# Which of the films with (100) faces has the wanted ionisation energy

The search covers 11 films with (100) faces for an ionisation energy of 4.8 eV, within 0.2 eV. Each candidate is run separately with TPSS in VASP. The geometries used here were relaxed with r2SCAN beforehand.

The table lists the band gap of each candidate, as known from earlier calculations.

```
candidate,crystal structure,film,band gap (eV)
Pb2SeS(100),P4/nmm,6.4 Å,0.8
GaAlN2(100),Pca2_1,13.6 Å,2.3
HfO2(100),rutile,12.0 Å,4.2
HfSnO4(100),P2_1/m,11.3 Å,2.3
ThSO(100),P4/nmm,5.9 Å,2.6
CsCSN(100),Pnma,8.2 Å,4.4
CdPb2S3(100),Immm,4.0 Å,2.0
RbO(100),Immm,4.2 Å,1.0
SiGeO4(100),Cmmm,12.3 Å,3.2
CuBiSeO(100),P4/nmm,7.8 Å,0.5
Sc5InN6(100),C2/m,9.6 Å,0.7
```

For films with (100) faces, earlier results suggest that the ionisation energy is mostly higher where the band gap is larger, so the choice follows the band gap.

1. HfO2(100) comes first. Its ionisation energy is 7.7 eV.
2. The result is too high. Next comes CdPb2S3(100), whose band gap is smaller (2.0 eV). It gives 4.8 eV.

This crystal is the one the search was looking for.